**Determination of the share of Ba replaced by Sr that yields a prescribed density in BaSnO3 (cubic perovskite)**

A sequence of runs with SevenNet-l3i5 in SevenNet is carried out to identify the share of Ba replaced by Sr at which the density of BaSnO3 (cubic perovskite) equals 6.90 g/cm³ within 0.04 g/cm³. The settings considered here are restricted to 0, 25, 75 and 100 %.

At 75 %, a value of 6.29 g/cm³ is obtained. This value is too low, and a single run does not show in which direction to proceed, so a second run is made at 0 %. It gives 6.88 g/cm³. With this value, the target of 6.90 g/cm³ is met within the tolerance, so the search was ended after two runs.